This section searches 14 crystals that contain gallium for a band gap of 0.768 eV, within 0.100 eV. Calculations are done individually with VASP, using PBE. Values of volume per atom for each candidate, from earlier calculations, are listed below.

```
candidate     structure  volume per atom (Å³)
CsKGaAgF6         F-43m                17.226
GaB2PN2            P3m1                 9.919
Ga3B2P5             R3m                17.062
AlGa3SbAs3           Cm                25.261
VGaGe2             P3m1                18.622
Ga2In3SbAsP3         Pm                26.641
YAlGa2N4          I-4m2                11.071
Al2GaCl9          P-3m1                26.417
Al2GaN3              Cm                11.007
GaAgSeS              Pc                23.853
AlGaS3              R32                18.126
GaSn2N         P6_3/mmc                19.719
TiGa3N4           Pm-3m                 9.961
Al3Ga2InN6           P1                11.797
```

In earlier results for crystals that contain gallium, volume per atom and band gap mostly change in opposite directions. Candidates are chosen accordingly.

1. Starting with GaSn2N, the result is 0.000 eV.
2. Since the value is below the target, Ga3B2P5 is chosen next for its smaller volume per atom of 17.062 Å³. It yields 0.729 eV.

The crystal therefore matches the target, and no further candidates are needed.